**Search among crystals of three elements for a target minimum direct gap**

Among 9 crystals of three elements, a crystal is sought whose minimum direct gap is 2.999 eV, within 0.100 eV. Each candidate is calculated in turn with PW91, using GPAW. The crystal structures had been relaxed beforehand with a different method, PBE. Known values of the mean atomic mass for the candidates are as follows.

```
candidate	mean atomic mass (u)
MgZnTe2 (P3m1)	86.2
ScInSe3 (Cm)	79.3
AgReS4 (I4_1/amd)	70.4
HfGeO3 (Amm2)	59.8
SiGe5N8 (R-3m)	35.9
AgAuF4 (I4/mcm)	63.5
Na2HgO2 (I4/mmm)	55.7
Cu4SeS (Amm2)	60.9
GeSiO3 (Amm2)	29.7
```

The choice is guided by earlier results for crystals of three elements: in these, a higher mean atomic mass mostly accompanies a smaller minimum direct gap. The first candidate is ScInSe3, whose minimum direct gap comes out as 0.541 eV. As the value is below the target, GeSiO3 is tried next, having a lower mean atomic mass (29.7 u). It yields 2.973 eV. At 2.973 eV, the result for GeSiO3 meets the target of 2.999 eV, and the search ends after two runs.